### Which of the crystals of three elements has the wanted Debye temperature?

This example searches among 11 crystals of three elements. The goal is a Debye temperature of 339 K, within 10 K. Each run calculates one candidate with PET-OMAD-S+D3(BJ) in UPET.

We start from the mean atomic mass, which is known for all candidates:

```
candidate  structure  mean atomic mass (u)
Mg2SiSe4      spinel                  56.1
GeSnO4          Cmmm                  42.6
Al3In2As5       Imm2                  68.5
In4As3P         Amm2                  89.4
Al4GaP5           Cm                  33.3
TiSnO4          Cmmm                  38.4
YSc2N3        I4/mmm                  36.8
NaTaO3        P4/mbm                  50.4
BaSeS             Cc                  82.8
Al3SbP2         P3m1                  44.1
Ga5As4P          R3m                  67.9
```

To choose, we look at earlier results for crystals of three elements. There, a lower Debye temperature mostly goes with a higher mean atomic mass.

The search begins with Al3SbP2, which gives 374 K. Too high. We move to a higher mean atomic mass and choose NaTaO3 (50.4 u). This gives 574 K. The value for NaTaO3 went away from the target. The mean atomic mass is clearly not the only factor. The search continues. We are too high. A crystal with a higher mean atomic mass should help. Al3In2As5 has 68.5 u and gives 290 K. By a linear estimate, the target needs a mean atomic mass of about 65.4 u. The nearest crystal left is Ga5As4P, with 67.9 u. Its value is 325 K. This is too low. So we pick a crystal with a lower mean atomic mass: Mg2SiSe4, with 56.1 u. It gives 341 K. The search ends here, since this crystal is the one we looked for.